Target: a band gap of 3.1 eV within 0.2 eV, among 13 crystals that contain aluminium. Each candidate is calculated in turn with PW91 in FLEUR. Before these calculations, all structures were relaxed with PBE. The candidates with their known mean atomic mass:

```
candidate     structure  mean atomic mass (u)
AlSb               Pmmn                  74.4
Zr3Hf3Al6C10       P3m1                  49.6
AlPt              P2_13                 111.0
Al3BiO6              R3                  38.6
AlFeCo2          P4/mmm                  50.2
TaAlO4            P-4m2                  45.3
AlGa3O6              R3                  33.2
LuYAl2O6            R32                  41.4
Al4As2S3          P-6m2                  39.3
Sc5Al2N7           R-3m                  26.9
LiAlF4             R-3m                  18.3
LaYAl2O6            R32                  37.8
Al5As2P3          I-4m2                  37.8
```

In earlier results for crystals that contain aluminium, mean atomic masses and band gaps mostly move in opposite directions: a higher mean atomic mass usually means a smaller band gap. This guides the choice.

1. Candidate 1 is LuYAl2O6, with a band gap of 5.3 eV.
2. The result is too high, which points to a higher mean atomic mass. The next candidate is therefore AlSb, with a mean atomic mass of 74.4 u, and it gives 0.0 eV.
3. A straight line through the last two results gives a mean atomic mass of about 55.1 u. The nearest candidate left, AlFeCo2 with 50.2 u, gives 0.0 eV.
4. Since the result falls short, the next pick has a lower mean atomic mass: TaAlO4 at 45.3 u, yielding 3.1 eV.

Match found after four runs: this crystal meets 3.1 eV within tolerance.